**Finding a crystal with a chosen mean nearest-neighbour distance among crystals of three elements**

Which of 13 crystals of three elements has a mean nearest-neighbour distance of 2.5181 Å, within 0.0300 Å? To find out, we calculate the mean nearest-neighbour distance of one candidate after another with PET-OMat-S in UPET 0.3.1. For all candidates, the mean atomic mass is known in advance. The values are as follows.

| candidate | mean atomic mass (u) |
|---|---|
| KBO2 (Fd-3m) | 20 |
| CoNiB2 (P2_1/m) | 35 |
| Si5Pb3C4 (P3m1) | 68 |
| ZrSiGe2 (P3m1) | 66 |
| LaRh2As2 (P4/nmm) | 99 |
| Al4CuIr5 (P4/mmm) | 113 |
| La2NiSi3 (P-6m2) | 70 |
| Al2RhRu (P4/mmm) | 64 |
| ZnBC (P-6m2) | 29 |
| Cu2PI (R-3m) | 71 |
| Mn2Ni5Pt (P4/mmm) | 75 |
| AlWN2 (P-3m1) | 60 |
| NbW2Si6 (C2/m) | 70 |

The choice of candidates is guided by earlier results for crystals of three elements, in which a higher mean atomic mass mostly came with a larger mean nearest-neighbour distance.

The first candidate is Si5Pb3C4, and its mean nearest-neighbour distance comes out as 2.0682 Å. To bring the value up, we go to a higher mean atomic mass. The candidate LaRh2As2, at 99 u, gives 2.6482 Å. The result lies above the target. We therefore move to a lower mean atomic mass and calculate Mn2Ni5Pt (75 u), which yields 2.5270 Å. It matches the target of 2.5181 Å within the tolerance, and the search stops after three runs.